The task in this entry is to find the strain along [010] under uniaxial stress at which the product of resistivity and mean free path of TiSi2 (Fddd) comes to 12.038 ×10⁻¹⁶ Ω m², with a tolerance of 0.009 ×10⁻¹⁶ Ω m². I use PBEsol in VASP 6.6.1. The available settings are limited to -1.5, -0.75, 0, +0.75 and +1.5 %. No other settings can be run.

The run at 0 % comes first and gives 12.086 ×10⁻¹⁶ Ω m². This lies too high, but from one point I cannot tell which way the setting should move. A second run at +0.75 % gives 12.100 ×10⁻¹⁶ Ω m².

That moved away from the target. I go to the other side, to -0.75 %, and get 12.039 ×10⁻¹⁶ Ω m². This meets the target of 12.038 ×10⁻¹⁶ Ω m² within the tolerance, so no further run is needed.